Goal: find the biaxial strain in the (10-10) plane at which the minimum direct gap of SiO2 (P6_222) reaches 5.63 eV, within 0.01 eV. Calculations with LDA in SIESTA. The grid of settings is fixed at -1, 0, +1 and +2 %, so every run has to use one of these.

At 0 % the result is 5.80 eV.

Result too high, direction unknown. At -1 %: 5.84 eV.

Direction reversed. Run at +2 % returns 5.63 eV.

The target is met within tolerance after three runs. No further runs.